### Finding the right biaxial strain in the (001) plane for a chosen volume per atom in Ge5Sn (C2/m)

At which biaxial strain in the (001) plane does the volume per atom of Ge5Sn (C2/m) reach 25.094 Å³, give or take 0.030 Å³? Calculations with PET-MAD-S 1.6 in UPET 0.3.1 can answer that. Only -1, -0.5, 0, +0.5 and +1 % are available as settings for the runs.

At 0 %, the first calculation comes out at 24.940 Å³. Physics gives a clear hint here, since stretching a crystal usually gives it more volume. As the value so far is too low, the next step is +0.5 %, which yields 25.113 Å³. That is close enough, and the search ends.